Finding the biaxial strain in the (001) plane that gives SnO2 (rutile) a target maximum zone-centre phonon frequency without LO shift

At what biaxial strain in the (001) plane does the maximum zone-centre phonon frequency without LO shift of SnO2 (rutile) come to 675.82 cm⁻¹, within 2.00 cm⁻¹? To find out, we ran PBE calculations in VASP at several settings. The calculations can only be carried out at -1, 0, +1 and +2 %, so the answer has to come from among these settings.

The search begins at 0 %, where the value is 707.17 cm⁻¹.

Since the value is too high and one point alone gives no direction, we try +2 % next, which yields 674.59 cm⁻¹.

With that, the result sits within the tolerance of the target, and the search closes after two runs.